This section describes a search among 12 crystals of three elements for a minimum direct gap of 2.54 eV, with a tolerance of 0.20 eV. Calculations are performed with r2SCAN+D3(BJ) in GPAW, one candidate at a time. Relaxed structures from r2SCAN served as input for the calculations reported here.

Before the search, the mean atomic mass of each candidate is already available, as shown in the following table.

| candidate | mean atomic mass (u) |
|---|---|
| Al5Ga3N8 (P1) | 29 |
| CsPbI3 (cubic perovskite) | 144 |
| AlBN2 (Pmc2_1) | 16 |
| CsPbCl3 (cubic perovskite) | 89 |
| AlAgS2 (I-42d) | 50 |
| Si3Ge3N8 (Cc) | 30 |
| AlGa2Sb3 (P3m1) | 89 |
| LiAsSe2 (C2/m) | 60 |
| GaInAs2 (P-4m2) | 84 |
| BAsO4 (I-4) | 25 |
| KIO3 (R3m) | 43 |
| Ga6As5P (P3m1) | 69 |

For crystals of three elements, it is known from earlier results that a higher mean atomic mass is mostly accompanied by a smaller minimum direct gap. This trend is used to select the next candidate.

As the first candidate, BAsO4 is calculated, and its minimum direct gap comes out as 5.95 eV. This result is above the target, so a crystal with a higher mean atomic mass is taken next: CsPbCl3, whose mean atomic mass is 89 u. It gives 2.41 eV. With this result inside the tolerance, the crystal is identified as the one sought, after two runs.